Films with (100) faces that contain nitrogen and their minimum direct gaps: finding a match

So here's the problem: of 13 films with (100) faces that contain nitrogen, which one has a minimum direct gap of 1.1 eV, to within 0.2 eV? We'll compute the minimum direct gap one candidate at a time, with PBEsol in VASP 6.6.1.

So before starting, here is the mean nearest-neighbour distance of each candidate, as found in earlier calculations.

| candidate | crystal structure | film | mean nearest-neighbour distance (Å) |
|---|---|---|---|
| RbAsC2N2(100) | – | 9 Å, As at the surface | 1.581 |
| CsCNO(100) | Pnma | 11.7 Å | 1.670 |
| Cu2IN(100) | C2 | 4.7 Å | 1.925 |
| RbC2N3(100) | – | 9 Å, N at the surface | 1.488 |
| CaGaN(100) | P4/nmm | 3.5 Å | 1.947 |
| Li2CN2(100) | I4/mmm | 5.5 Å | 1.538 |
| Mg2SiSnN4(100) | I-4 | 4.7 Å | 1.898 |
| GaNO4(100) | I-4 | 4.5 Å | 1.422 |
| AlGa2N3(100) | Cmc2_1 | 4.7 Å | 1.854 |
| Ga3In3As5N(100) | – | 12 Å, N at the surface | 2.313 |
| CsCSN(100) | Pnma | 11.9 Å | 1.780 |
| In3As2N(100) | Imm2 | 8.1 Å | 2.289 |
| MgSiN2(100) | Pna2_1 | 5.3 Å | 1.745 |

The choice is guided by earlier results for films with (100) faces that contain nitrogen, in which a larger mean nearest-neighbour distance mostly came with a smaller minimum direct gap.

For the first run we take Ga3In3As5N(100) and get 0.6 eV. The result is below the target, so we pick a crystal with a smaller mean nearest-neighbour distance, namely In3As2N(100) at 2.289 Å, and get 0.8 eV. The value is below the target, so we move to CaGaN(100), with its smaller mean nearest-neighbour distance of 1.947 Å. It gives 0.7 eV. Against what the rule of thumb suggests, CaGaN(100) takes us further from the target, which shows the mean nearest-neighbour distance isn't the whole story. We're under the target, so the next candidate should have a smaller mean nearest-neighbour distance. AlGa2N3(100) has 1.854 Å, and it comes out at 1.5 eV. A linear estimate from the last two results points to a mean nearest-neighbour distance of roughly 1.901 Å. So we take Mg2SiSnN4(100), whose mean nearest-neighbour distance is 1.898 Å, and get 1.0 eV. So this crystal is the match, and the search ends after five runs.